Tuning the volume per atom of ZnCdTe2 (Cm) through the biaxial strain in the (001) plane

Calculations with r2SCAN in VASP are used to find the biaxial strain in the (001) plane at which ZnCdTe2 (Cm) has a volume per atom of 32.244 Å³, to within 0.100 Å³. At settings other than -3, -1.5, 0, +1.5 and +3 %, no runs could be done.

At 0 %, the first calculation gives 31.809 Å³. Up to this point the value was too low. It is known that stretching a crystal usually gives it more volume, so the search moved to +1.5 % and obtained 32.286 Å³. This is within the tolerance, so the search ended after two runs.